The search covers 12 crystals that contain iron, and ends when a candidate with a maximum zone-centre phonon frequency without LO shift of 218 cm⁻¹, within 20 cm⁻¹, is found. Each PET-OMat-S calculation is done in UPET 0.3.1.

The volume per atom of each candidate, known from earlier calculations, is listed below.

```json
[
  {"candidate": "Fe3Co2Pt (Cmmm)", "volume per atom (Å³)": 12.4},
  {"candidate": "Mn5Fe3Pt8 (Amm2)", "volume per atom (Å³)": 14.6},
  {"candidate": "ThFe2 (cubic Laves)", "volume per atom (Å³)": 16.7},
  {"candidate": "MnFePd3Pt3 (Amm2)", "volume per atom (Å³)": 14.9},
  {"candidate": "Fe3Co2 (Fmmm)", "volume per atom (Å³)": 11.4},
  {"candidate": "SrFeRu2O6 (Fm-3m)", "volume per atom (Å³)": 12.1},
  {"candidate": "MnFeNi5Ru (Pmm2)", "volume per atom (Å³)": 11.5},
  {"candidate": "FeCoPd2B2 (Fmm2)", "volume per atom (Å³)": 10.6},
  {"candidate": "Fe2Ni4PdPt (Amm2)", "volume per atom (Å³)": 12.4},
  {"candidate": "CdFe2Co4Si (R-3m)", "volume per atom (Å³)": 12.1},
  {"candidate": "GaFe2N (P2_1)", "volume per atom (Å³)": 11.0},
  {"candidate": "FeCoPt2 (R-3m)", "volume per atom (Å³)": 13.8}
]
```

For crystals that contain iron, previous results suggest that the maximum zone-centre phonon frequency without LO shift is mostly lower when the volume per atom is larger, and the candidates are chosen with this in mind.

The first candidate is FeCoPt2, with a maximum zone-centre phonon frequency without LO shift of 244 cm⁻¹. The value is above the target. The next candidate has a larger volume per atom: Mn5Fe3Pt8, at 14.6 Å³, which gives 261 cm⁻¹. Contrary to the rule of thumb, Mn5Fe3Pt8 takes the value further from the target. Evidently the volume per atom is not the only factor. As the result is too high, the search moves to a larger volume per atom, choosing MnFePd3Pt3 (14.9 Å³). This gives 208 cm⁻¹. The search is complete after three runs, as this is the crystal sought.